Task: find the biaxial strain in the (0001) plane at which the in-plane stress of LaFe3Si2 (P6/mmm) reaches 2.191 GPa, within 0.500 GPa. We answer this with PBE calculations in VASP. Only the settings -2.4, -1.2, +1.2 and +2.4 % can be used for the runs.

At −1.2 %, the first run gives −2.790 GPa.

The value so far is too low. Since more stretching needs more tensile stress, we move to +1.2 %. It gives 2.401 GPa.

The result is within the tolerance. The search is done.